Screening films that contain sulfur by electron affinity

Which of the 10 films that contain sulfur has an electron affinity of 3.809 eV, give or take 0.070 eV? I checked one candidate at a time with LDA calculations in GPAW. Before these calculations, I relaxed the structures with r2SCAN.

Earlier calculations already give the band gap of every candidate, listed below.

```
candidate         crystal structure    film  band gap (eV)
Ca2SF2(10-11)                 P-3m1   9.0 Å          1.091
BaAg2SnS4(010)                 I222  10.7 Å          1.137
CdZnS2(11-20)                  P3m1   7.9 Å          1.960
CdHgS2(100)                  Pca2_1   3.6 Å          1.442
Hg2TeS(11-20)                   R3m   8.8 Å          0.703
Cd2HgTeS2(11-20)               P3m1   8.6 Å          1.060
InBiS2(010)                  P2_1/m  11.1 Å          0.316
CdHg4S5(100)                   Imm2   4.2 Å          1.407
Ca3SeS2(11-20)                P-6m2   6.0 Å          1.670
MgS(001)                  rock salt  12.9 Å          2.519
```

Among films that contain sulfur, a larger band gap has mostly gone with a smaller electron affinity in earlier results. That steered which candidate I picked next.

I started with Ca2SF2(10-11), which gave 1.486 eV.

Since the result was too low, I moved to a crystal with a smaller band gap, InBiS2(010) (0.316 eV), and got 4.931 eV.

Going by a straight line through the last two results, a band gap of about 0.568 eV should hit the target. That made Hg2TeS(11-20), with 0.703 eV, the next choice, and it gave 4.728 eV.

The value was above the target. Going to a larger band gap meant Cd2HgTeS2(11-20), at 1.060 eV, which gave 4.706 eV.

The search has come to an end without a match. Going by the results so far and the rule that guided the search, the crystal we want should have a band gap between 1.060 eV and 1.091 eV, but none of the untried candidates falls in that range. The closest I got was Cd2HgTeS2(11-20), at 4.706 eV.